Using SIESTA at the LDA level, we search for the biaxial strain in the (001) plane at which B2AsN (P-4m2) attains an in-plane stress of 9.0 GPa, to within 0.9 GPa. Runs are available exclusively at -2, -1, +1 and +2 %, and no intermediate settings were examined.

The first calculation, at +1 %, gives 4.5 GPa.

The present value is too low. Because more stretching needs more tensile stress, the appropriate next setting is +2 %, and this yields 8.6 GPa. The result agrees with 9.0 GPa to within the tolerance, so the search ends here, after two runs in total.